We want the strain along [0001] under uniaxial stress at which LaAl2Ge2 (P-3m1) has a uniaxial stress of 1.6 GPa, give or take 0.2 GPa, and find it with PBEsol in the unnamed code. Any answer must be taken from the settings that can actually be run, which are -2, -1, +1 and +2 %.

The first run, at +1 %, gives 0.8 GPa.

The current value is too low. It is known that more stretching needs more tensile stress, so +2 % is the sensible next step. The run at +2 % gives 1.6 GPa. That is close enough to the target of 1.6 GPa, and the search stops after two runs.